I look for the share of F replaced by H that gives La4N3F3 (P2/m) a density of 5.93 g/cm³, within 0.04 g/cm³. Method: PET-MAD-S 1.6, run in UPET. Runs are possible at 0, 33.3, 66.7 and 100 % only.

First run, at 66.7 %: 6.00 g/cm³.

Too high, direction unknown. I try 100 % and get 5.81 g/cm³.

The search ends without a match. 66.7 % and 100 % are neighbouring settings whose results bracket 5.93 g/cm³, yet both miss the tolerance. I keep 66.7 % as the closest, at 6.00 g/cm³. Interpolating linearly, 5.93 g/cm³ would be reached at about 79 %.